The biaxial strain in the (110) plane at which the volume per atom of Ga4InAs5 (I-4m2) reaches 23.491 Å³, within 0.040 Å³, is sought by calculations with PBEsol in VASP 6.6.1. The available settings are limited to -3, -2, -1 and 0 %.

At 0 %, a value of 23.734 Å³ is obtained in the first run. The value obtained so far is too high. Since stretching a crystal usually gives it more volume, −2 % was run next, and 23.223 Å³ was obtained. By linear estimate, the target should be reached at about −1.0 %. The next run is therefore made at −1 %, which gives 23.482 Å³. The result is close enough to 23.491 Å³, so the search is ended. In total, three runs were made.